The question is which of 11 crystals of space group Cmm2 has a volume per atom of 10.457 Å³, within 0.400 Å³. The volume per atom is calculated with PBEsol in Quantum ESPRESSO 7.5, one candidate at a time. The table below gives the known mean atomic mass of each candidate.

```
candidate,mean atomic mass (u)
TaNbW2,160.4
TaCu3Se2S2,74.2
Ga3In5N8,56.0
Al7CoCu4,41.8
Ba2CaTi3O9,40.2
HfSi2GeO8,36.3
IrW2MoO8,65.3
Mg3CdTe2S2,63.1
AlGa3Sb2N2,63.5
TaAgW2,164.1
TiNbV2O8,30.9
```

What helps in picking candidates is that, for crystals of space group Cmm2, earlier results mostly pair a higher mean atomic mass with a larger volume per atom.

I started with Al7CoCu4, which gives 13.752 Å³. That is too high, so the next candidate should have a lower mean atomic mass: TiNbV2O8, with 30.9 u. It gives 10.387 Å³. So this crystal is the one, found after two runs.